The task: find one of 9 crystals of space group Pmma whose Sommerfeld coefficient is 2.4 mJ/(K²·mol of atoms), within 0.1 mJ/(K²·mol of atoms). We calculate candidates one by one with PBEsol+DMFT in w2dynamics 1.1.5 on the bands of Quantum ESPRESSO 7.5. The crystal structures come from an earlier relaxation with PBEsol. The calculations assume a paramagnet at 600 K.

For each candidate, earlier calculations provide the maximum instantaneous d-shell moment. We list these values below.

| candidate | max. instantaneous moment of a d shell (μB) |
|---|---|
| RuW | 1.52 |
| TiCu | 1.70 |
| ZrTaV4 | 1.91 |
| Ni2PtRu3 | 1.60 |
| TiIr | 1.57 |
| CoPd | 1.90 |
| CoW | 1.46 |
| RuMo | 1.78 |
| TiPd | 1.68 |

We draw on earlier results for crystals of space group Pmma. In these, a larger maximum instantaneous d-shell moment mostly means a larger Sommerfeld coefficient. That steers the choice.

1. We start with ZrTaV4. The result is 5.3 mJ/(K²·mol of atoms).
2. This is too high. So we pick a crystal with a smaller maximum instantaneous d-shell moment: CoPd, with 1.90 μB. It gives 40.1 mJ/(K²·mol of atoms).
3. Against expectation, CoPd takes us further from the target. Other factors besides the maximum instantaneous d-shell moment matter. We keep searching. We need a lower value, so we move to a smaller maximum instantaneous d-shell moment. CoW has 1.46 μB and gives 2.4 mJ/(K²·mol of atoms).

This is the crystal we are looking for, so the search ends.